We seek, among 11 crystals of space group R-3m, one whose band gap is 1.619 eV within 0.100 eV, calculating the band gap of one candidate at a time with HSE03 in VASP. The crystal structures were relaxed beforehand with PBE+D3(BJ). Each candidate, with its mean atomic mass, which is already known:

```
candidate  mean atomic mass (u)
Bi2Se3                   130.97
CdI2                     122.07
CdCl2                     61.10
Y2Se3                     82.95
Sb2TeSe2                 105.81
CdBr2                     90.74
Bi2Te3                   160.15
Sb2Te3                   125.26
Sb10Se3                  111.89
Sb10Te3                  123.11
Bi2S3                    102.83
```

Earlier results for crystals of space group R-3m show that those with a higher mean atomic mass mostly have a smaller band gap. This guides the choice among the candidates.

Starting with CdCl2, the band gap comes out as 4.613 eV.

The result exceeds the target. Next: Sb10Se3, whose mean atomic mass is higher (111.89 u). Result: 0.000 eV.

Estimate (straight line, last two results): mean atomic mass of 94.06 u. Remaining candidate closest to it: CdBr2, 90.74 u. Result: 3.732 eV.

The last two results, joined by a straight line, place the target near a mean atomic mass of 102.71 u. Bi2S3, with 102.83 u, comes nearest and gives 0.939 eV.

Result: no crystal found. From the results so far and the rule that guided the search, the wanted crystal should have a mean atomic mass between 90.74 u and 102.83 u. No untried candidate lies in this interval. Closest result: Bi2S3, with 0.939 eV.